**Pressure needed to reach a target change in volume per atom in ZrHf2TiO8 (R3m)**

For ZrHf2TiO8 (R3m), the question is which pressure gives a change in volume per atom of −2.1 %, within 0.1 %. Calculations with r2SCAN, run in the unnamed code, are used to answer it. Keep in mind that runs exist only for 2, 4, 6 and 8 GPa, so the answer must be one of these settings.

A first calculation at 2 GPa yields −0.7 %. The search began at one boundary of the settings, where the value proved too high. Moving to the only side left, it tries 4 GPa and finds −1.4 %. From the last two runs, a linear estimate places the target at roughly 6.0 GPa. The next run is at 6 GPa, the closest available setting, and yields −2.1 %. Since this lies within the tolerance, the search is finished.